We are looking for a crystal among 12 crystals that contain lithium whose formation energy is −1.658 eV/atom to within 0.090 eV/atom. The formation energy is calculated for one candidate after another, using rSCAN in VASP. For each candidate, the mean nearest-neighbour distance is known from previous calculations. These values are collected here.

| candidate | structure | mean nearest-neighbour distance (Å) |
|---|---|---|
| LiTa2AgO6 | R3 | 1.998 |
| Li2PbAsN | P4/mmm | 2.292 |
| Li2BiSbO6 | R3 | 2.023 |
| Li2AlFeO4 | Pmn2_1 | 1.828 |
| LiAlAg2 | Heusler | 2.722 |
| NaLi2LaBi2 | P-3m1 | 2.998 |
| LiSbTe2 | R-3m | 3.054 |
| LiPF4 | P-43m | 1.844 |
| LiGaSe2 | I-42d | 2.446 |
| LiRePb2O6 | Fm-3m | 2.087 |
| LiAl2Pd | Heusler | 2.624 |
| LiTlCl3 | Fm-3m | 2.888 |

A useful guide here comes from earlier results for crystals that contain lithium. In these, a larger mean nearest-neighbour distance is mostly found together with a higher formation energy, and we chose candidates accordingly. First we calculate LiAl2Pd, which gives −0.664 eV/atom. This is too high, so we next take a crystal with a smaller mean nearest-neighbour distance: LiRePb2O6, whose mean nearest-neighbour distance is 2.087 Å. It gives −1.642 eV/atom. So this is the crystal that was sought, and the search ends at this point.